The question is at which pressure the lattice parameter b of W5Mo3 (P2) reaches 8.9657 Å, within 0.0070 Å. Calculations with PBE in VASP answer it. Calculations are available only at 0, 4, 8, 12 and 16 GPa, so the answer must be chosen from these settings.

The search begins at 0 GPa with a value of 9.0016 Å. Because pressure usually shortens the lattice parameters, a value that is too high calls for a move to 8 GPa. That setting gives 8.9233 Å.

A linear estimate from the last two results puts the target at about 3.7 GPa, so the run is made at 4 GPa, the closest setting available, and gives 8.9614 Å. This agrees with the target of 8.9657 Å within the tolerance, so the search ends after three runs.

A complete list of the runs, in the order they were made, appears in the table below.

```json
[
  {"pressure (GPa)": 0, "b (Å)": 9.0016},
  {"pressure (GPa)": 8, "b (Å)": 8.9233},
  {"pressure (GPa)": 4, "b (Å)": 8.9614}
]
```